Calculations with PET-OMAD-S+D3(BJ) in UPET are used to determine the biaxial strain in the (001) plane at which the basal-plane lattice thermal conductivity at 300 K of C (diamond) equals 1943 W/(m K), within 30 W/(m K). Runs can be performed at -2, -1, +1 and +2 %, and at no other setting.

The first run, at +2 %, gives 1805 W/(m K).

The first run used the extreme setting at one end of the available range, and its value was already too low. Only settings on one side of it could therefore raise the value, and the next run used +1 %, which gave 1960 W/(m K).

This is within the tolerance, and the search was stopped after two runs.